Task: find the biaxial strain in the (001) plane at which the minimum direct gap of Si (diamond) reaches 2.51 eV, within 0.01 eV. Calculations with PBE in VASP answer this. The available settings are -3, -2, -1 and 0 %, and nothing in between can be run.

At 0 %, the first result is 2.56 eV. Already at an end of the range, the first run gave a value that is too high. That leaves settings on one side only. Next is -1 %, which gives 2.50 eV. Close enough to 2.51 eV. The search stops after two runs.